Which of 9 crystals of two elements has a longitudinal speed of sound of 7.47 km/s, within 0.20 km/s? The longitudinal speed of sound is calculated with r2SCAN in VASP 6.6.1, one candidate at a time.

For each candidate, the volume per atom comes from earlier calculations. They are listed below.

```json
[
  {"candidate": "GaCo", "structure": "CsCl type", "volume per atom (Å³)": 11.5},
  {"candidate": "InN", "structure": "wurtzite", "volume per atom (Å³)": 15.6},
  {"candidate": "GaN", "structure": "wurtzite", "volume per atom (Å³)": 11.4},
  {"candidate": "RuO2", "structure": "Pa-3", "volume per atom (Å³)": 9.5},
  {"candidate": "GeSn", "structure": "rock salt", "volume per atom (Å³)": 23.6},
  {"candidate": "Sr3As2", "structure": "Fdd2", "volume per atom (Å³)": 36.9},
  {"candidate": "ZrSi", "structure": "Cmcm", "volume per atom (Å³)": 17.6},
  {"candidate": "LaIn3", "structure": "Cu3Au type", "volume per atom (Å³)": 27.1},
  {"candidate": "NiTe2", "structure": "Pa-3", "volume per atom (Å³)": 21.8}
]
```

The choice of candidates draws on a trend seen in crystals of two elements. There, a larger volume per atom mostly goes with a lower longitudinal speed of sound.

1. First up is RuO2, with a result of 8.25 km/s.
2. The result is too high. The next pick is GaCo, with a larger volume per atom of 11.5 Å³. It returns 5.80 km/s.
3. The last two results define a straight line. It reaches the target at a volume per atom of roughly 10.1 Å³. GaN, at 11.4 Å³, is the nearest candidate left, and it gives 7.59 km/s.

This crystal is the one the search was looking for.